To find the share of Cs replaced by Rb that brings the Young's modulus of CsF (rock salt) to 35 GPa (tolerance 1 GPa), we ran a series of PBEsol calculations in VASP 6.6.1. Within this study, runs can be made at 0, 25, 50, 75 and 100 % and at no other setting.

Starting from 50 %, we obtain 32 GPa. Being too low, the result alone does not indicate the way to go, so we tried 100 % next and obtained 38 GPa. A straight line through the last two runs reaches the target at about 75 %. The nearest available setting, 75 %, gives 35 GPa. Since this result is within the tolerance, no further runs were needed. In total, the search took three runs.